At which share of Si replaced by Ge does the lattice parameter a of TiCoSi (P-62m) reach 6.172 Å, within 0.007 Å? Calculations with PBE in the unnamed plane-wave code should answer this. The choice is limited to 0, 33.3, 66.7 and 100 %. Settings in between can't be run.

At 0 %, the result is 6.025 Å. Too low on the first run, at the edge of the range. Only one direction is left to search. With 33.3 %, the result is 6.092 Å. A straight line through the last two runs reaches the target at about 73 %. The nearest available setting is 66.7 %, which gives 6.112 Å. That was the right way, though not far enough. A run further on, at 100 %, gives 6.174 Å. That is within the tolerance, so the search stops here. For exactly 6.172 Å, interpolation between the runs gives roughly 98.9 %.

Below is a summary of the runs, in the sequence they were carried out.

| share replaced (%) | a (Å) |
|---|---|
| 0 | 6.025 |
| 33.3 | 6.092 |
| 66.7 | 6.112 |
| 100 | 6.174 |